## Matching a target maximum zone-centre phonon frequency without LO shift across crystals of space group P-3m1

For 13 crystals of space group P-3m1, PET-OMat-S calculations in UPET determine the maximum zone-centre phonon frequency without LO shift one crystal at a time until one matches 1114 cm⁻¹ within 30 cm⁻¹.

Below, we list the mean atomic mass that is already known for each candidate.

| candidate | mean atomic mass (u) |
|---|---|
| Ni2Pd | 74.60 |
| Zn2SnTe2Se | 97.27 |
| LuScAl2O6 | 36.99 |
| Al3Ru2 | 56.62 |
| VCrP2 | 41.22 |
| La2O3 | 65.16 |
| NiRh2Ge3 | 80.40 |
| LiIrS2 | 65.82 |
| NbV2 | 64.93 |
| In3Ag5 | 110.48 |
| TiTa2CN2 | 74.97 |
| YScN2 | 40.47 |
| BaMoP2O8 | 35.27 |

The search draws on a trend from earlier results: crystals of space group P-3m1 with a higher mean atomic mass mostly have a lower maximum zone-centre phonon frequency without LO shift.

Al3Ru2 comes first and gives a maximum zone-centre phonon frequency without LO shift of 358 cm⁻¹.

The result falls short of the target. We pick BaMoP2O8, with a lower mean atomic mass of 35.27 u, and obtain 1134 cm⁻¹.

With this result inside the tolerance, the search is complete.